Among 13 crystals that contain antimony, we look for one with a lattice thermal conductivity at 300 K of 35 W/(m K) ± 1 W/(m K). Candidates are calculated one by one with r2SCAN in the unnamed code. For all candidates, the mean atomic mass is already available:

| candidate | structure | mean atomic mass (u) |
|---|---|---|
| AlIn2SbP2 | P3m1 | 73.4 |
| AlGa2InSb4 | Amm2 | 96.0 |
| In6Sb2AsP3 | P3m1 | 91.7 |
| AlGa2In2Sb5 | I-4m2 | 100.5 |
| AlGa3InSb5 | R3m | 96.0 |
| In4SbAs2P | R3m | 95.2 |
| Ga2SbP | P-4m2 | 73.0 |
| Ga4In2Sb3As3 | P3m1 | 91.5 |
| GaInSbP | P3m1 | 84.3 |
| Al5Sb4As | R3m | 69.7 |
| Al6SbAs3P2 | P3m1 | 47.5 |
| Al2Ga3Sb5 | Imm2 | 87.2 |
| Al6Sb5P | Pmm2 | 66.8 |

For crystals that contain antimony, a higher mean atomic mass has mostly gone with a lower lattice thermal conductivity at 300 K in earlier results, and the choice follows this.

AlGa2InSb4 is calculated first and gives 17 W/(m K).

Too low, so next a crystal with a lower mean atomic mass: Ga2SbP, at 73.0 u. It gives 28 W/(m K).

Since the value is too low, the next candidate has a lower mean atomic mass: Al6Sb5P, with 66.8 u. Result: 29 W/(m K).

The result is below the target. A lower mean atomic mass is needed, so Al6SbAs3P2 (47.5 u) comes next and gives 36 W/(m K).

This is the crystal sought, and the search stops here after four runs.